To establish the biaxial strain in the (001) plane that gives Ge2SiN4 (Cc) a minimum direct gap of 2.59 eV (tolerance 0.02 eV), a series of PBEsol calculations was performed with GPAW. Runs are available at -1.5, -0.75, 0, +0.75 and +1.5 % and at no other settings.

At 0 %, the initial run gave a value of 2.73 eV.
As this exceeds the target and the direction of change was not yet known, we performed a further calculation at -1.5 %, which yielded 2.91 eV.
A straight line through the last two points reaches the target at about +1.17 %. The nearest available setting is +1.5 %, which gave 2.42 eV.
The last two results, joined by a straight line, point to about +0.46 %. A calculation at the nearest available setting, +0.75 %, gave 2.59 eV.
With this value inside the tolerance, the search was concluded.